**Finding the biaxial strain in the (001) plane that gives CaMoO4 (I4_1/a) a chosen volume per atom**

Which biaxial strain in the (001) plane gives CaMoO4 (I4_1/a) a volume per atom of 13.41 Å³? We accept any result within 0.03 Å³. To find out, we run SevenNet-0 calculations in SevenNet 0.13.0. Keep in mind that only a few settings are available. They are -2, -1, 0, +1 and +2 %.

Let us start with 0 %. The result is 13.55 Å³.

The current value is too high. Here the physics helps, since stretching a crystal usually gives it more volume. The next setting is therefore -1 %. It gives 13.40 Å³.

This value lies within the tolerance. The search ends after two runs.